At which strain along [001] under uniaxial stress does the density of Ta2W2Si5Ge3 (Pm) reach 10.191 g/cm³, within 0.010 g/cm³? We answer this with PET-OMAD-S calculations in UPET 0.3.1. Keep in mind that runs are possible only at 0, +1.2, +2.4 and +3.6 %.

The starting run at 0 % comes out at 10.433 g/cm³.

The current value is too high, and since stretching a crystal usually lowers its density, we choose +1.2 % for the next run. It yields 10.348 g/cm³.

From the last two runs, a straight line suggests +3.4 %. We take the nearest available setting, +3.6 %, and obtain 10.187 g/cm³.

With this, we are within the tolerance of the target, and no further runs are needed.